Here the goal is a minimum direct gap of 2.32 eV for Mg2SiSnN4 (I-4), to within 0.02 eV, by adjusting the biaxial strain in the (100) plane. I did the calculations with LDA in CP2K. Before these calculations, the geometries had already been relaxed with PBEsol. My runs are limited to -3, -1.5, 0, +1.5 and +3 %, with nothing in between.

I started at 0 % and got 2.67 eV. That is too high, and one run doesn't tell me which way to go, so I made a second run at -1.5 %. It gives 2.71 eV.

Wrong direction. Going to +1.5 %, on the other side, gives 2.50 eV. The straight line through the last two results hits the target around +4.1 %. The closest setting is +3 %, and that gives 2.33 eV. Since this is within the tolerance, I ended the search here.